This search covers 15 crystals of three elements. The target effective electron mass is 0.54 mₑ, with a tolerance of 0.02 mₑ. One candidate at a time is calculated with PBEsol, using CP2K.

The following table lists the minimum direct gap of the candidates. Each value is taken from earlier calculations.

```
candidate                  minimum direct gap (eV)
NaSbO3 (Cmcm)                                  0.9
KLiGe2 (Imm2)                                  0.8
Al5GaAs6 (Pmm2)                                1.4
GeC3O8 (C2)                                    3.8
SrTiO3 (cubic perovskite)                      2.2
GeSnO3 (Amm2)                                  2.2
Ba3SeO2 (P-3m1)                                1.6
NbFeP (half-Heusler)                           1.2
CdPbSe2 (P3m1)                                 1.5
CaCN2 (R-3m)                                   4.2
HfSn2N4 (Pm)                                   0.8
Na3InF6 (Fm-3m)                                4.7
Si5PbN8 (R-3m)                                 1.3
HfTi3O8 (C222)                                 2.2
LiPF4 (P-43m)                                  3.4
```

We use a rule from earlier results for crystals of three elements. In these crystals, the effective electron mass mostly rises with the minimum direct gap. So a larger minimum direct gap points to a larger effective electron mass.

CaCN2 is the first candidate. It gives an effective electron mass of 0.60 mₑ. The value lies above the target. So the next candidate should have a smaller minimum direct gap. We take GeC3O8, whose minimum direct gap is 3.8 eV. The result is 0.82 mₑ. Against the rule of thumb, GeC3O8 moved the value away from the target. The minimum direct gap is therefore not the only thing that matters. The search proceeds. Since the result is too high, the next candidate has a smaller minimum direct gap. It is LiPF4, whose minimum direct gap is 3.4 eV. The calculation gives 1.96 mₑ. The value for LiPF4 went away from the target. This contradicts the rule of thumb. The minimum direct gap is only part of the picture. The search goes on from here. Since the result is too high, the next candidate has a smaller minimum direct gap. It is KLiGe2, whose minimum direct gap is 0.8 eV. The calculation gives 0.56 mₑ. This is within the tolerance of the target. This crystal is the one we were looking for.